# The density of crystals of space group R32 and a search for a chosen value

I tried to identify which of 15 crystals of space group R32 has a density matching 2.8 g/cm³ within 0.3 g/cm³. For this I ran PET-MAD-S 1.6 calculations in UPET, one candidate at a time.

The table below lists the mean atomic mass of each candidate, which was already known.

```
candidate   mean atomic mass (u)
AlInO3                     37.96
Ca2Si3C                    29.40
CsLiNb2Se6                 79.95
Li5As                      18.27
Na2VNO6                    20.69
Fe2Co                      56.87
W2MoC3                     83.28
SiO2                       20.03
VMo2N3                     47.48
AlInSe3                    75.74
Zr3TeS2                    77.57
TiNb5N6                    49.70
Ga7Te10                   103.77
AlInS3                     47.60
YScAl2O6                   28.38
```

Earlier results for crystals of space group R32 show that those with a higher mean atomic mass mostly have a higher density. I used this to guide my choice.

The first candidate I calculated was YScAl2O6, and its density came out as 4.8 g/cm³. This was too high, so I chose a crystal with a lower mean atomic mass next: SiO2, whose mean atomic mass is 20.03 u. It gave 2.1 g/cm³. Using the last two results for a linear estimate, I expected the target at a mean atomic mass of about 22.19 u. Among the remaining crystals, Na2VNO6 with 20.69 u was the nearest, and its result was 2.6 g/cm³. So this is the crystal I was searching for, and I stopped at this point.